At which biaxial strain in the (10-10) plane does the volume per atom of SrRu2O6 (P-31m) come to 13.47 Å³, within 0.02 Å³? Calculations with r2SCAN in the unnamed code are used to answer this. Only the following settings can be computed: -1.6, -0.8, 0, +0.8 and +1.6 %.

Starting at 0 %, the result is 13.59 Å³. The last result is too high. Given that stretching a crystal usually gives it more volume, the search moves to −1.6 %. This setting yields 13.35 Å³.

A linear estimate based on the last two runs gives roughly −0.80 %. The next run uses −0.8 %, nearest to that, and yields 13.47 Å³. This is within the tolerance, and the search ends here.